### Pressure as a means to set the band gap of BN (R3m)

We determine, with mTASK in VASP 6.6.1, the pressure at which BN (R3m) attains a band gap of 5.878 eV to within 0.010 eV. The calculations use structures previously relaxed with r2SCAN+rVV10. Calculations are available only at 0, 1.5, 3 and 4.5 GPa.

The first run, at 0 GPa, gives 6.102 eV. The opening run at an extreme setting came out too high, which leaves settings on one side only. At 1.5 GPa, the value is 5.982 eV. The last two results, joined by a straight line, meet the target near 2.8 GPa. At 3 GPa, the closest available setting, the value is 5.884 eV. This meets the target of 5.878 eV within tolerance, ending the search after three runs.